# Finding the biaxial strain in the (001) plane for a set band gap in SrO2 (Cmcm)

Here, AM05 calculations in VASP locate the biaxial strain in the (001) plane that gives SrO2 (Cmcm) a band gap of 2.52 eV to within 0.01 eV. Before these calculations, a relaxation with r2SCAN fixed the crystal structures. Only the settings -1, 0, +1 and +2 % are available for this search.

The search begins at 0 %, which yields 2.59 eV. That exceeds the target. To learn which way to go, a second run at −1 % follows and returns 2.62 eV. The last two runs, joined by a straight line, point to about +2.3 %. The search takes +2 %, the nearest available, and obtains 2.52 eV. With this result inside the tolerance, the search concludes after three runs.